Tuning the minimum direct gap of V2ZnO6 (C2/m) by strain along [001] under uniaxial stress

This exercise finds the strain along [001] under uniaxial stress giving V2ZnO6 (C2/m) a minimum direct gap of 2.75 eV, within 0.01 eV. All runs are mBJ calculations in VASP. These calculations start from structures relaxed with r2SCAN. The calculations can be set up for the following settings and no others: -2, -1, 0, +1 and +2 %.

The search begins at 0 %, with a result of 2.71 eV.

Since the value is too low and the direction is unknown, we try -2 %. This gives 2.62 eV.

The linear estimate from the last two runs is about +0.9 %. We use the closest setting, +1 %, and get 2.75 eV.

The value is close enough to the target, so the search ends after three runs.

For reference, the runs described so far appear below in the order they were made.

```
strain (%)  minimum direct gap (eV)
0                              2.71
-2                             2.62
1                              2.75
```